# What strain along [0001] under uniaxial stress brings the minimum direct gap of Si7PbC8 (P3m1) to a target value

Which strain along [0001] under uniaxial stress brings the minimum direct gap of Si7PbC8 (P3m1) to 1.040 eV, give or take 0.030 eV? The calculations below, done with r2SCAN in VASP, settle it. The crystal structures had been relaxed with LDA before these calculations. Keep in mind that calculations could only be done for -0.75, 0, +0.75 and +1.5 %.

First try: 0 %, which gives 1.202 eV. That is too high, and one run doesn't show which way to go, so the second run is at +0.75 %. It gives 1.028 eV. That matches 1.040 eV within tolerance, so the search is done.